Worked example: the biaxial strain in the (001) plane at which SiGeO4 (I4_1md) reaches a given density

For SiGeO4 (I4_1md) we seek the biaxial strain in the (001) plane that brings its density to 5.22 g/cm³, allowing a tolerance of 0.02 g/cm³. The calculations are run with rigid-ion Morse in LAMMPS. Runs are available at -3, -1.5, 0, +1.5 and +3 % only, so the answer must be sought among these settings.

At 0 % the calculation gives 5.13 g/cm³. Our value is too low at this stage. Since stretching a crystal usually lowers its density, the next setting to try is −1.5 %, and it gives 5.22 g/cm³. That result is close enough to the target of 5.22 g/cm³, and the search ends after two runs.